Calculations with r2SCAN in VASP 6.6.1 serve to locate the share of Sc replaced by In at which ScN (rock salt) reaches a transverse speed of sound of 3.66 km/s, within 0.10 km/s. Runs are possible at 0, 25, 50, 75 and 100 % only, so the answer has to be one of these settings.

The search begins at 0 %, with a result of 6.28 km/s. With the first setting already at the limit of the range and its result too high, every remaining candidate lies on one side. Next in line is 25 %, with a result of 5.17 km/s. Drawing a straight line through the last two results puts the target at about 59 %. Of the available settings, 50 % is nearest, and it gives 4.43 km/s. According to a straight line through the two latest runs, the target should be met near 76 %. The nearest setting, 75 %, gives 3.92 km/s. Further along in the same direction, the run at 100 % gives 3.60 km/s. This is within the tolerance, and the search ends after five runs. Interpolation between the runs puts the setting for exactly 3.66 km/s at about 95.3 %.